Searching point defects in crystals that contain scandium for a crystal with a chosen substitution energy

The task is to pick out, among 13 point defects in crystals that contain scandium, one with a substitution energy of 6.870 eV, within 0.300 eV. Each candidate is calculated in turn with r2SCAN in VASP. For every candidate, the change in volume per atom is known from previous calculations, as the following table shows.

| candidate | crystal structure | defect | change in volume (%) |
|---|---|---|---|
| ScAl3C3 | P6_3/mmc | Sn-doped, cell of 42 atoms | 1.54 |
| ScInSe2 | R3m | P-doped, cell of 28 atoms | -0.19 |
| Sc | fcc | Ta-doped, cell of 27 atoms | -1.78 |
| YScInN3 | Cm | S-doped, cell of 24 atoms | 4.27 |
| Sc5AlN6 | P2/m | S-doped, cell of 24 atoms | 4.38 |
| Sc6In2O | Fm-3m | Pb-doped, cell of 36 atoms | 0.19 |
| ScIr2 | cubic Laves | Lu-doped, cell of 24 atoms | 0.56 |
| ScAlO3 | R32 | Zn-doped, cell of 40 atoms | 1.35 |
| ScZr2InN4 | R3m | Ga-doped, cell of 32 atoms | -1.44 |
| ScP | rock salt | Hf-doped, cell of 32 atoms | -0.65 |
| ScPd6Sb | P4/mmm | As-doped, cell of 32 atoms | -0.79 |
| ScB2 | P6/mmm | O-doped, cell of 24 atoms | 0.80 |
| Y2Sc3N5 | Immm | Si-doped, cell of 30 atoms | 4.40 |

For point defects in crystals that contain scandium, previous calculations show that those with a larger change in volume per atom usually also have a higher substitution energy, and the search makes use of this trend. To start with, Hf-doped ScP is calculated and gives 0.184 eV. The result falls short, which calls for a crystal with a larger change in volume per atom. The choice falls on S-doped Sc5AlN6, at 4.38 %, and the calculation gives 1.887 eV. That is too low, so the next candidate should have a larger change in volume per atom: Si-doped Y2Sc3N5, with 4.40 %. It gives 6.876 eV. That falls inside the tolerance, so this is the crystal the search set out to find.